Let me now determine at which biaxial strain in the (0001) plane the in-plane stress of SrCd2As2 (P-3m1) equals -3.4 GPa to within 0.3 GPa. I calculate it with PBEsol, running VASP 6.6.1. The runs I have available cover -2.4, -1.2, +1.2 and +2.4 % and nothing in between.

I begin at -1.2 %, which gives -1.5 GPa. Since the value is too high and more stretching needs more tensile stress, I shift to -2.4 %. The result there is -3.2 GPa. That is within the tolerance, so I stop here.